Tuning the density of In3Cu5O4 (Cm) by pressure

In3Cu5O4 (Cm), density. Want 6.594 g/cm³, within 0.020 g/cm³. Will scan pressure. r2SCAN calculations in VASP 6.6.1. Settings are limited to 0, 1.5, 3, 4.5 and 6 GPa. Other values cannot be run.

First run at 0 GPa: 6.348 g/cm³. So far the value is too low. We know that pressure raises the density. That points to 3 GPa, which gives 6.592 g/cm³. This is within the tolerance of the target. The search ends.